At which biaxial strain in the (010) plane does the volume per atom of Hf2SiSnO8 (Cmm2) come to 11.569 Å³, within 0.030 Å³? I used PBE calculations in VASP to find out. Only the settings -1.5, -0.75, 0, +0.75 and +1.5 % are open to calculation here.

A first calculation at -0.75 % gives 11.286 Å³. The current value is too low. From physics, stretching a crystal usually gives it more volume. The next setting is therefore 0 %, and there the value is 11.419 Å³. A straight line through the two latest runs points to about +0.85 %. The nearest available setting is +0.75 %, where I obtained 11.553 Å³. With this result the search is finished, after three runs in total.

All runs are collected in the following table in the order in which they were carried out.

```
strain (%)  volume per atom (Å³)
-0.75                     11.286
0                         11.419
0.75                      11.553
```